## Strain along [100] under uniaxial stress as a means of setting the volume per atom of C (Fmmm)

At which strain along [100] under uniaxial stress does the volume per atom of C (Fmmm) attain 8.339 Å³, within a tolerance of 0.010 Å³? This question is addressed by LDA calculations in GPAW. In the present work, only the settings -1, 0, +1 and +2 % were accessible to calculation.

The search starts at +2 % and returns 8.541 Å³. The value obtained so far is too high. Since stretching a crystal usually gives it more volume, the next run used +1 %, which gave 8.475 Å³. A linear estimate based on the last two runs places the target near -1.1 %. The closest available setting is -1 %, which yields 8.342 Å³. The value thus meets the target of 8.339 Å³ within the stated tolerance, and the search ends here after three runs.